## Search over biaxial strain in the (001) plane for a target band gap in Cd2TeSe (P-4m2)

The task is to find the biaxial strain in the (001) plane at which the band gap of Cd2TeSe (P-4m2) reaches 1.150 eV, within 0.006 eV, using HSE06 calculations in VASP 6.6.1. Relaxation of the crystal structures had been done beforehand with PBE. The available settings were limited to -4.5, -3, -1.5 and 0 %.

A first run is made at 0 % and gives 1.266 eV. With the first setting already at the limit of the range and its result too high, every remaining candidate lies on one side. Next in line is -3 %, with a result of 1.202 eV. According to a straight line through the two latest runs, the target should be met near -5.4 %. The nearest setting, -4.5 %, gives 1.153 eV. That result lies close enough to 1.150 eV, so no further run is needed.

Below, the runs are collected in the order in which they were performed.

<table>
<tr><th>strain (%)</th><th>band gap (eV)</th></tr>
<tr><td>0</td><td>1.266</td></tr>
<tr><td>-3</td><td>1.202</td></tr>
<tr><td>-4.5</td><td>1.153</td></tr>
</table>